A target band gap among crystals that contain arsenic

Goal: among 12 crystals that contain arsenic, find one whose band gap is 1.550 eV within 0.050 eV. Method: HSE06@PBE calculations in GPAW, one candidate after another. Before these calculations, the structures had been relaxed with PBE, which is a different method.

We already know the mean atomic mass of each candidate. These values are listed here.

<table>
<tr><th>candidate</th><th>structure</th><th>mean atomic mass (u)</th></tr>
<tr><td>Al2GaAs3</td><td>P3m1</td><td>58.08</td></tr>
<tr><td>Mg2AsI</td><td>R3m</td><td>62.61</td></tr>
<tr><td>Al6As5P</td><td>Cm</td><td>47.29</td></tr>
<tr><td>Ga4As3P</td><td>Cm</td><td>66.83</td></tr>
<tr><td>Al2Ga2Sb3As</td><td>C2</td><td>79.20</td></tr>
<tr><td>Al7As6P</td><td>Imm2</td><td>47.81</td></tr>
<tr><td>Al5Sb2AsP2</td><td>P1</td><td>51.53</td></tr>
<tr><td>Ga6As5P</td><td>Cm</td><td>68.66</td></tr>
<tr><td>In6AsP5</td><td>C222</td><td>76.56</td></tr>
<tr><td>AlGa3InAs5</td><td>Cm</td><td>72.56</td></tr>
<tr><td>Ga5InAs3P3</td><td>P3m1</td><td>65.09</td></tr>
<tr><td>Ga3AsP2</td><td>Cc</td><td>57.67</td></tr>
</table>

To decide which candidate to try, we use what is known about crystals that contain arsenic. Earlier results show that those with a higher mean atomic mass mostly have a smaller band gap. First, In6AsP5 is calculated. The result is a band gap of 0.863 eV. To raise the result, we choose a lower mean atomic mass. The candidate Al5Sb2AsP2 (51.53 u) gives 1.825 eV. From the last two results, a straight line points to a mean atomic mass near 58.69 u. Al2GaAs3 is nearest among those left, with 58.08 u, and gives 1.673 eV. Linear estimate: a mean atomic mass of about 63.38 u. Nearest candidate left: Mg2AsI, with 62.61 u. Result: 1.449 eV. No crystal was found. To see why the search stops, compare two facts. First, the results so far and the search rule require a mean atomic mass between 58.08 u and 62.61 u. Second, none of the candidates not yet tried lies in that range. The result nearest to the range was 1.449 eV, for Mg2AsI.